To find the share of S replaced by Te for which the lattice parameter c of WS2 (R3m) is 18.71 Å (within 0.10 Å), I ran a series of r2SCAN+rVV10 calculations in the unnamed plane-wave code. Only 0, 33.3, 66.7, 83.3 and 100 % can be used as settings.

A first run at 100 % results in 21.45 Å. First run: an extreme setting, and the value is too high. There is nothing further out in that direction, so the search moves the other way. 66.7 % gives 21.25 Å.

The last step went in the right direction but not far enough, so I continued to 0 %. It gives 18.71 Å. The value is within the tolerance, so the search was complete after three runs.